**Selecting from crystals of space group P3m1 that contain carbon by elastic constant C13**

The task: find one of 10 crystals of space group P3m1 that contain carbon whose elastic constant C13 is 46 GPa, within 2 GPa. We calculate candidates one by one with GFN1-xTB in tblite. Earlier work gives us the volume per atom for all candidates. The table collects them.

```
candidate  volume per atom (Å³)
ZrSi3Ge3C                 20.90
TiGe3C4                   12.19
Si3Ge3SnC                 20.76
Si3SnC4                   11.75
Si7SnC8                   11.52
Si4GeC5                   11.48
ZrSi3C4                   12.63
HfV5CN5                    8.77
TaSi3Ge3C                 19.19
TiSi4C5                   11.29
```

Earlier results for crystals of space group P3m1 that contain carbon show that those with a larger volume per atom mostly have a lower elastic constant C13. We use this to guide the choice.

Candidate one is HfV5CN5. The calculation gives 92 GPa. The result lies above the target. The next candidate needs a larger volume per atom. We take Si3Ge3SnC (20.76 Å³) and get 52 GPa. Above the target. Next comes ZrSi3Ge3C, with a larger volume per atom of 20.90 Å³. It gives 47 GPa. That matches the target of 46 GPa, and we stop here after three runs.